The target is a transverse speed of sound of 4.06 km/s, with a tolerance of 0.10 km/s, and the candidates are 16 crystals of space group P-6m2. Their transverse speed of sound is calculated one by one with PBEsol in the unnamed plane-wave code. For each candidate, the volume per atom is already known from earlier calculations. These values are listed below.

```
candidate   volume per atom (Å³)
Fe7Ru                     10.308
ZrTaAlC                   15.363
ZrTiGe2                   17.427
Al3Ru3W2                  14.277
WMo2C3                    10.201
Ti4InSnC2                 14.605
TaW2CN2                   10.301
RhRu3                     13.367
La2HSe2F                  19.737
In2Ni3Sn                  16.762
W2P3                      15.374
RbSr2AsBr2                34.245
SrCdGe                    26.956
TaCo6W                    11.326
ScIn3C3                   17.484
Mg2TeSe                   23.047
```

For crystals of space group P-6m2, it is known from earlier results that the volume per atom and the transverse speed of sound mostly move in opposite directions: those with a larger volume per atom tend to have a lower transverse speed of sound. This served as a guide in choosing.

Starting with SrCdGe, the calculated transverse speed of sound is 2.19 km/s. Since the result lies below the target, the next candidate should have a smaller volume per atom. This is Al3Ru3W2, with 14.277 Å³, and its calculation gives 2.57 km/s. The value falls short of the target, and the search therefore moves to a smaller volume per atom. For TaW2CN2, with a volume per atom of 10.301 Å³, the result is 3.99 km/s. This crystal is therefore the one that was sought, found after three runs.